Matching a required ionisation energy among films that contain phosphorus

Of 11 films that contain phosphorus, one is sought whose ionisation energy comes to 6.2 eV, within 0.1 eV. Each candidate is calculated in turn with HSE06 in VASP 6.6.1. The crystal structures were relaxed with PBE beforehand.

The band gap of each candidate is known from earlier calculations and is listed below.

| candidate | crystal structure | film | band gap (eV) |
|---|---|---|---|
| Mg2Sn2As3P(11-20) | – | 9 Å, P at the surface | 1.164 |
| Al2AsP(11-20) | P3m1 | 9.9 Å | 2.357 |
| In4SbAsP2(11-20) | – | 9 Å, As at the surface | 1.401 |
| Al4AsP3(11-20) | R3m | 7.9 Å | 2.042 |
| In2SbP(110) | – | 9 Å, P at the surface | 0.968 |
| K3P(0001) | P6_3/mmc | 15.2 Å | 0.729 |
| Na2InCuP2(001) | P-4m2 | 21.3 Å | 0.798 |
| Al3As2P(11-20) | P3m1 | 6.0 Å | 0.994 |
| AlP(10-10) | wurtzite | 10.1 Å | 2.572 |
| K4ZnP2(11-20) | R-3m | 14.2 Å | 1.004 |
| Ga3Sb2P(100) | I-4m2 | 4.2 Å | 1.310 |

For films that contain phosphorus, earlier results link a larger band gap to a higher ionisation energy in most cases. The choice of the next candidate follows this trend.

1. The calculation for Ga3Sb2P(100) comes first and yields 5.1 eV.
2. The result is too low. A crystal with a larger band gap follows, Al4AsP3(11-20) at 2.042 eV, and gives 6.1 eV.

The result lies within the tolerance, so this crystal is the one sought. The search took two runs.